# The density of crystals of space group R3m that contain sulfur and the selection of a candidate

Which of 14 crystals of space group R3m that contain sulfur has a density of 2.9 g/cm³, within 0.2 g/cm³, is settled here by calculating the candidates one after another with PET-OMat-S in UPET.

Already known for all candidates, the mean atomic mass is collected in the table below.

```
candidate	mean atomic mass (u)
Cd4HgS5	81
Pb7Se3S4	130
KLaTeS	84
KScTeS	61
Zn3Hg5Se7S	111
Cd4HgSe4S	100
MnCdS2	58
KYTeS	72
Al3AsS3	36
Hg5TeSeS3	131
Ni2SeS	57
Zn2SeS	60
EuCdTeS	106
Mg4CdTeS4	47
```

Earlier results for crystals of space group R3m that contain sulfur show that those with a higher mean atomic mass mostly have a higher density. This guides the choice among the candidates.

First, MnCdS2 is calculated, giving a density of 4.0 g/cm³. To bring the value down, the next candidate is Al3AsS3, whose mean atomic mass is lower at 36 u. The result is 2.8 g/cm³. This crystal is therefore the one that was sought.